### Searching among crystals that contain zinc for a target formation energy

Using PBE in ABINIT, we calculate the formation energy of 11 crystals that contain zinc one by one until a value of -2.88 eV/atom, within 0.10 eV/atom, is found. Earlier calculations provide the volume per atom for every candidate. These values are collected below.

| candidate | structure | volume per atom (Å³) |
|---|---|---|
| BaZn2B2 | I4/mmm | 17.328 |
| ZnPtSn2 | P-3m1 | 21.801 |
| HgZnTe2 | P-4m2 | 33.093 |
| MgZnF4 | I4_1md | 11.798 |
| MgZnSi2O6 | R3 | 9.172 |
| MgZn3S4 | Amm2 | 20.934 |
| KZnF3 | cubic perovskite | 14.010 |
| Zn2HgTeS2 | P3m1 | 25.465 |
| ZnHgBiI | P3m1 | 37.600 |
| ZnHgBiBr | P3m1 | 35.452 |
| LiZnF3 | cubic perovskite | 13.003 |

For crystals that contain zinc, earlier results indicate that the formation energy is mostly higher when the volume per atom is larger. The search makes use of this.

The first candidate is ZnHgBiI, with a formation energy of -0.13 eV/atom.

The result lies above the target. Moving to a smaller volume per atom, we calculate KZnF3 (volume per atom 14.010 Å³) and find -2.59 eV/atom.

A linear estimate from the last two results places the target near a volume per atom of 11.229 Å³. The closest remaining candidate is MgZnF4 (11.798 Å³), which yields -2.90 eV/atom.

This value agrees with the target of -2.88 eV/atom within the tolerance, so this crystal is the one looked for.